The task is to find, among 16 crystals of three elements, one with a volume per atom of 31.5 Å³, within 0.8 Å³. Candidates are calculated one after another with LDA in Quantum ESPRESSO 7.5. For all candidates, the mean atomic mass is known in advance:

```
candidate	mean atomic mass (u)
PtTeS (P3m1)	118.2
TiTaC2 (R-3m)	63.2
BaTiO3 (Amm2)	46.6
AlGaO3 (R3m)	28.9
Ni4SiGe3 (P2_1/m)	60.1
AlIn3P4 (P3m1)	61.9
ScPd2Sn (Heusler)	94.1
Al4As3P (P-43m)	45.5
TaNbO5 (Pm)	50.6
LaPb3Te4 (Pm-3m)	158.9
HfSO (P2_13)	75.5
Pt4TeS3 (I-42m)	125.5
HgZnTe2 (R3m)	130.3
Pb5Te2S3 (I4/mmm)	138.7
Al6CoPt (P-6m2)	52.0
ZnHg2Te3 (I-4m2)	141.6
```

Earlier results for crystals of three elements show that those with a higher mean atomic mass mostly have a larger volume per atom, and we use this to guide the choice. Al6CoPt is the first candidate. Its result is 14.4 Å³. This is too low, so we move to a crystal with a higher mean atomic mass: ZnHg2Te3, with 141.6 u. It gives 31.3 Å³. This crystal meets the target within the tolerance, and no further candidates need to be checked.